At which biaxial strain in the (001) plane does the density of Te (Pm-3m) come to 6.89 g/cm³, within 0.02 g/cm³? Calculations with LDA in GPAW answer this. Keep in mind that calculations are possible at -2, -1, 0, +1 and +2 % only.

The first run, at 0 %, gives 6.95 g/cm³.

So far the result is too high, and it is known that stretching a crystal usually lowers its density. The search therefore continues with +1 % and obtains 6.86 g/cm³. Between the neighbouring settings 0 % and +1 %, the results bracket 6.89 g/cm³, yet both miss the tolerance. Of the two, +1 % comes closest with 6.86 g/cm³. Interpolating linearly, the target would be reached near +0.7 %.